Finding the share of As replaced by P that gives Al2SbAs (P3m1) the wanted density

Which share of As replaced by P gives Al2SbAs (P3m1) a density of 3.5 g/cm³, within 0.1 g/cm³? Calculations with r2SCAN in the unnamed plane-wave code will tell us. The runs available to us cover 0, 33.3, 66.7 and 100 %, and nothing in between.

The first run, at 66.7 %, gives 3.7 g/cm³.

That's too high, and from one run we can't tell which way to move, so the next run is at 33.3 %. It gives 3.8 g/cm³.

The last step moved away from the target, so now we try 100 %, on the opposite side. It gives 3.5 g/cm³.

Close enough to 3.5 g/cm³, and the search ends after three runs.